The task is to pick out, from 14 crystals of space group I-4 that contain oxygen, a crystal whose elastic constant C11 is 425.08 GPa within 10.00 GPa. Each candidate is calculated in turn with MACE-MPA-0, using MACE. For reference, these are the volumes per atom of the candidates, known from earlier calculations:

| candidate | volume per atom (Å³) |
|---|---|
| ScTa2AlO8 | 10.51 |
| MgAg2SiO4 | 13.62 |
| AlPO4 | 16.38 |
| ZrHfTiSiO8 | 10.60 |
| Zr2HfNbO8 | 11.51 |
| RbLaAu4O8 | 15.12 |
| ScTaSi2O8 | 9.74 |
| YTaSi2O8 | 10.29 |
| Cd4SiSnO8 | 15.31 |
| ScTaGe2O8 | 10.34 |
| AgSnBO4 | 13.91 |
| LaScNb2O8 | 12.98 |
| LiAgB2O4 | 8.86 |
| ZrHfNbGeO8 | 10.96 |

The choice was guided by earlier results for crystals of space group I-4 that contain oxygen, where those with a larger volume per atom mostly had a lower elastic constant C11. First came AlPO4. Its elastic constant C11 came out at 74.69 GPa. The result lies below the target. The next candidate was YTaSi2O8, with a smaller volume per atom of 10.29 Å³, and it gave 378.31 GPa. A straight line through the last two results puts the target at a volume per atom of about 9.35 Å³. Of the candidates left, ScTaSi2O8 comes nearest, at 9.74 Å³, and it gave 424.68 GPa. That matches the target of 425.08 GPa within the tolerance, so this is the crystal I was looking for. It took three runs to find it.